For Y3ScIn2N6 (Pmmm), I searched for the biaxial strain in the (001) plane that brings the density to 6.22 g/cm³ ± 0.01 g/cm³. All runs used PET-OMAD-S in UPET 0.3.1. My runs are restricted to a fixed set of settings, namely 0, +1, +2 and +3 %.

I began with a run at 0 %, which gave 6.51 g/cm³. So far the result is too high. It is known that stretching a crystal usually lowers its density. On that basis I continued with +1 %, which gave 6.41 g/cm³. A straight line through the last two runs reaches the target at about +2.9 %. The nearest available setting is +3 %, which gave 6.22 g/cm³. The result lies within the tolerance of the target, so no further runs are needed.